# Finding the biaxial strain in the (001) plane at which NaBr (rock salt) reaches a target minimum direct gap

The aim was to find the biaxial strain in the (001) plane that brings the minimum direct gap of NaBr (rock salt) to 5.36 eV, within a tolerance of 0.01 eV, on the basis of HSE06@PBE calculations carried out in GPAW. The geometries were taken from earlier relaxations performed with PBEsol. Runs can be carried out only at -3.6, -2.4, -1.2 and 0 %, with no intermediate settings.

Starting at 0 %, we obtain 5.31 eV.
With the first run placed at one end of the range of settings and its result too low, all remaining candidates lie on a single side. Among them, −1.2 % comes next, and it gives 5.36 eV.
With this result inside the tolerance, the search stops, having taken two runs in total.